# ReW2MoS8 (P3m1): the pressure that gives a wanted lattice parameter a

Using GPAW 26.7.0 and PBE+D3(BJ), we sought the pressure at which the lattice parameter a of ReW2MoS8 (P3m1) comes to 3.0773 Å, with a tolerance of 0.0030 Å. Runs are available only at 0, 2, 4 and 8 GPa.

A first calculation at 0 GPa yields 3.1482 Å.

The current value is too high. Pressure usually shortens the lattice parameters, so 4 GPa is the next choice, and it gives 3.1091 Å.

From a straight line through the last two runs, the estimate is 7.3 GPa. The run at 8 GPa, nearest to it, gives 3.0789 Å.

The target, 3.0773 Å, is met within tolerance, and the search ends.

The full sequence of runs is given below.

| pressure (GPa) | a (Å) |
|---|---|
| 0 | 3.1482 |
| 4 | 3.1091 |
| 8 | 3.0789 |